Matching a set Young's modulus across crystals that contain aluminium

The search covers 11 crystals that contain aluminium. Its aim is a Young's modulus of 187 GPa, within 10 GPa. Each step is one calculation with MACE-MPA-0 in MACE 0.3.16.

Earlier calculations provide the volume per atom for all candidates. The table gives them.

| candidate | volume per atom (Å³) |
|---|---|
| LaYAl2O6 (R-3) | 10.8 |
| AlGa6As3P4 (R3m) | 22.0 |
| Al4In2Sb3As3 (Cm) | 28.2 |
| TiAlN2 (Pmmn) | 9.1 |
| Al2InSb3 (P3m1) | 31.8 |
| LuYAl2O6 (Fm-3m) | 10.0 |
| ScAlGaBiO6 (R3) | 11.3 |
| AlGa4In3Sb8 (P3m1) | 32.1 |
| AlGaAg2Te4 (I-4) | 31.7 |
| Al2Ga4SbP5 (Cm) | 22.1 |
| Ti2Ta2AlRu5 (Amm2) | 14.9 |

Earlier results for crystals that contain aluminium show a trend. Those with a larger volume per atom mostly have a lower Young's modulus. This guides the choice of candidate. Candidate one is LaYAl2O6. The calculated value is 286 GPa. This is above the target. The next candidate should have a larger volume per atom. The choice is AlGa6As3P4 (22.0 Å³), which gives 104 GPa. The last two results, joined by a straight line, suggest a volume per atom of about 16.9 Å³. Among those left, Ti2Ta2AlRu5 (14.9 Å³) is closest, and it gives 251 GPa. No match was found. For the wanted crystal, the volume per atom should lie between 14.9 Å³ and 22.0 Å³. This follows from the results so far and from the rule that guided the search. No candidate left untried falls between these values. The result nearest to this range was that of Ti2Ta2AlRu5, at 251 GPa.